Finding the share of Ge replaced by Si that gives GeP (single layer) a target lattice parameter b

The aim is to find the share of Ge replaced by Si that brings the lattice parameter b of GeP (single layer) to 20.4960 Å, with a tolerance of 0.0400 Å. Runs were done with r2SCAN in VASP. Only a fixed set of settings can be used for the runs, namely 0, 16.7, 66.7, 83.3 and 100 %.

At 66.7 %, a value of 20.7550 Å is obtained.
Because the value lies above the target and the direction is unknown after one run, a run at 100 % followed. It gives 20.4702 Å.
The result is close enough to the target of 20.4960 Å, and two runs were needed in total.
If the runs are interpolated, exactly 20.4960 Å corresponds to about 97.0 %.